A target density of 4.4 g/cm³, with a tolerance of 0.1 g/cm³, is set for GaP (zinc blende). The required share of P replaced by Sb is located by calculations with r2SCAN in the unnamed plane-wave code. No settings other than 0, 12.5, 50, 87.5 and 100 % can be used for runs.

At 100 %, a value of 5.5 g/cm³ is obtained in the first run.

87.5 % was chosen next and gave 5.4 g/cm³. It was selected because the first run, made at an extreme setting, gave a value that was too high, which leaves only the settings on one side.

The last step went the right way but not far enough, so 50 %, further on, is run next. It gives 5.0 g/cm³.

Since the target was approached but not reached, the next run is made further on, at 12.5 %, giving 4.4 g/cm³.

The tolerance is met, and the search is concluded after four runs.